Using PBE in VASP, I calculate the ionisation energy of one candidate at a time until one of 13 films that contain cadmium reaches 4.0 eV, within 0.1 eV. The table shows the mean nearest-neighbour distance of the candidates, taken from earlier calculations.

```
candidate          crystal structure                    film  mean nearest-neighbour distance (Å)
CdPbTe2(11-20)                  R-3m                   9.0 Å                                2.885
CdHgSeS(11-20)                  P3m1                   4.3 Å                                2.514
SrCd2P2(0001)                  P-3m1                   7.3 Å                                2.711
Cd2TeS(11-20)                      –  8 Å, Te at the surface                                2.607
Cd2SiO4(010)                    Pbam                  14.6 Å                                1.940
ZnCdSeS(11-20)                  P3m1                   8.2 Å                                2.397
ZnCd3HgTe5(11-20)                R3m                   6.9 Å                                2.768
CaCd2As2(11-20)                P-3m1                   6.7 Å                                2.768
CdMoSnO6(11-20)                 P312                   5.3 Å                                1.893
SrCd2Sb2(11-20)                P-3m1                   9.6 Å                                2.974
CdSnBiP(11-20)                   R3m                   8.9 Å                                2.621
Cd3TeSeS(010)                   Imm2                   6.6 Å                                2.621
MgCd2O3(10-10)                 P-3m1                   5.6 Å                                2.077
```

For films that contain cadmium, earlier results suggest that the ionisation energy is mostly lower where the mean nearest-neighbour distance is larger. I let this guide the search.

First I calculate CdPbTe2(11-20), which gives 4.8 eV. Too high, so the next candidate should have a larger mean nearest-neighbour distance. I pick SrCd2Sb2(11-20), with 2.974 Å, which gives 4.0 eV. This crystal meets the requirement, so no further candidates need to be checked.